For GaBPN (P-6m2), we search for the biaxial strain in the (0001) plane at which the minimum direct gap equals 1.323 eV within 0.005 eV. All runs use HSE06@PBE in GPAW. The calculations start from structures already relaxed with PBE+D3(BJ). The set of possible settings consists of -1, -0.5, 0, +0.5 and +1 % and nothing in between.

A first run at 0 % returns 1.336 eV.

That is too high, and one run does not show which way to go, so we try -0.5 %. It gives 1.313 eV.

Between the neighbouring settings -0.5 % and 0 % the result passes the target 1.323 eV, but neither run lands within the tolerance. Of the two, -0.5 % gives the closer value, 1.313 eV. Interpolating linearly, we place the target at roughly -0.28 %.